**Finding the biaxial strain in the (100) plane at which SnSiO4 (C2) has the required density**

SevenNet-l3i5 calculations in SevenNet are used to find at which biaxial strain in the (100) plane the density of SnSiO4 (C2) equals 3.218 g/cm³, within 0.020 g/cm³. Calculations can be carried out only at the following settings: -3, -1.5, 0, +1.5 and +3 %.

The search starts at 0 %, which gives 3.031 g/cm³. It is known that stretching a crystal usually lowers its density. With the current value too low, the search moves to −3 %, and the run returns 3.209 g/cm³. The search is complete, since this value is within the tolerance.